The lattice parameter a of Mo3GeSnC3 (P3m1) depends on the pressure. We look for the pressure that gives 3.380 Å, within 0.006 Å. For this we run PBE calculations in VASP 6.6.1. The runs are limited to 0, 5, 10 and 20 GPa.

We start at 0 GPa. The result is 3.495 Å. So far the result is too high. Since pressure usually shortens the lattice parameters, we move to 10 GPa. The result is 3.432 Å. A linear estimate from the last two runs points to about 18.3 GPa. We take the nearest setting, 20 GPa. The result is 3.379 Å. The result agrees with 3.380 Å within the tolerance. The search ends after three runs.

The table below lists all runs described above, in the order in which they were made.

```
pressure (GPa)	a (Å)
0	3.495
10	3.432
20	3.379
```